We search 17 crystals of four elements for a volume per atom of 14.1 Å³ within 0.4 Å³, computing one candidate at a time with PBEsol in the unnamed plane-wave code. The mean atomic mass is known for all candidates and appears in the following table.

\begin{tabular}{lrr}
\hline
candidate & structure & mean atomic mass (u) \\
\hline
CuAuRe2O8 & I-4 & 63.4 \\
HfNbW2O8 & P2/m & 63.9 \\
Ti2VWSi4 & Pmm2 & 55.4 \\
EuAlPtGe2 & Imm2 & 103.9 \\
BaSr2Hf3O9 & P-3m1 & 66.1 \\
Na2LiNi3O6 & P-1 & 27.1 \\
Ni3Pt5Si8Ge8 & I4/mmm & 81.5 \\
SrCaRu2O6 & P4\_2/mcm & 42.6 \\
SrCaCd4P4 & C2/m & 70.1 \\
LiCuBrF & P3m1 & 42.3 \\
ZrHf3Si4C8 & Cm & 52.2 \\
MgSn2TeO6 & Fm-3m & 48.5 \\
Mg2ZrHfO6 & P4/mmm & 41.4 \\
Zn3CrAs2Cl2 & Cmm2 & 58.6 \\
TiNbAl2Co8 & P3m1 & 55.5 \\
Zn2GaPN4 & I-4 & 35.9 \\
Ta2Cr3CN4 & Amm2 & 58.6 \\
\hline
\end{tabular}

We pick candidates with a simple rule that holds for crystals of four elements: a higher mean atomic mass usually comes with a larger volume per atom.

1. HfNbW2O8 comes first, with a volume per atom of 11.6 Å³.
2. The result lies below the target. You move to a higher mean atomic mass and pick SrCaCd4P4 (70.1 u), which yields 22.4 Å³.
3. A straight line through the last two results puts the target at a mean atomic mass of about 65.3 u. Of the candidates left, BaSr2Hf3O9 comes nearest with 66.1 u, and it gives 14.0 Å³.

That matches the target of 14.1 Å³, and the search ends after three runs.